Searching among crystals of space group Immm for a target density

Goal: find which of 12 crystals of space group Immm has a density of 11.9 g/cm³, within 0.3 g/cm³. We calculate the density one candidate at a time with PBE in CP2K.

Here is the mean atomic mass for every candidate, known before the search:

| candidate | mean atomic mass (u) |
|---|---|
| Zr2Ti3N5 | 39.6 |
| HfTi2N3 | 52.7 |
| Al2Ni | 37.6 |
| Sc3In2N5 | 43.5 |
| Pb3Se2S | 135.3 |
| Ta3NiC4 | 81.2 |
| Ta2CrC3 | 75.0 |
| Al6Co2Pt | 52.8 |
| Ge3SeS2 | 60.2 |
| Hf2TiO6 | 55.6 |
| CaMg3H8 | 10.1 |
| Mg3SeS2 | 36.0 |

Among crystals of space group Immm, a higher mean atomic mass mostly goes with a higher density in earlier results. We use that to guide the choice. Ta3NiC4 goes first and gives 13.0 g/cm³. Too high, so we chose Ta2CrC3, with a lower mean atomic mass of 75.0 u. It gives 11.8 g/cm³. This one fits 11.9 g/cm³ within the tolerance, so the search ends here after two runs.